The goal: among 10 films with (110) faces that contain gold, find a surface energy of 1.3 J/m². Within 0.1 J/m² is fine. The surface energy comes from PET-OMat-S, run in UPET 0.3.1, candidate by candidate. Each candidate has a known mean nearest-neighbour distance from earlier calculations. They are listed below.

```
candidate     crystal structure    film  mean nearest-neighbour distance (Å)
Al4CuAu(110)               Cmme   6.6 Å                                 2.54
AuSn(110)                P4/mmm  19.5 Å                                 3.04
Zn2AuPd(110)            Heusler   4.4 Å                                 2.69
CdAuSb(110)        half-Heusler   7.1 Å                                 2.81
La2ZnAu(110)             P4/mmm   8.0 Å                                 3.17
Mn2NiAu(110)             P4/mmm   4.2 Å                                 2.52
MnAu4(110)                 I4/m  13.6 Å                                 2.81
AgAu(110)                P4/mmm   8.2 Å                                 2.89
TiCu2Au(110)             P4/mmm   4.5 Å                                 2.56
Ga2Au(110)         antifluorite   8.8 Å                                 2.65
```

In films with (110) faces that contain gold, earlier results link the two the other way round. A larger mean nearest-neighbour distance mostly means a lower surface energy. We let that steer the choice. We start with AgAu(110). Its surface energy comes out at 0.8 J/m². That's below the target. We go for a smaller mean nearest-neighbour distance: TiCu2Au(110), with 2.56 Å. Result: 1.3 J/m². That matches 1.3 J/m². This is the one. It took two runs.